### Tuning AlP (zinc blende) to a set mean nearest-neighbour distance through the strain along [111] under uniaxial stress

Target: a mean nearest-neighbour distance of 2.377 Å for AlP (zinc blende), within 0.001 Å. The strain along [111] under uniaxial stress is varied. Runs use RPBE in ABINIT. Runs are available only at -1, 0, +1 and +2 %.

The first run is at 0 %. It gives 2.391 Å. The value is too high, and stretching a crystal usually moves its atoms apart. So -1 % comes next. It gives 2.378 Å. That is close enough to 2.377 Å. Search done after two runs.